Using LAMMPS with EAM, a series of runs for AlCu2Au (Heusler) was made to locate the pressure that gives a maximum zone-centre phonon frequency without LO shift of 270 cm⁻¹ to within 2 cm⁻¹. At 0, 2.5, 5 and 7.5 GPa, and at no other setting, runs could be performed.

At 0 GPa, the initial value is 237 cm⁻¹.

The first run was made at one end of the available range, and its result was too low. Only settings on one side of it therefore remain, and the next run uses 5 GPa, which gives 269 cm⁻¹. That is close enough to 270 cm⁻¹, and the search concludes after two runs.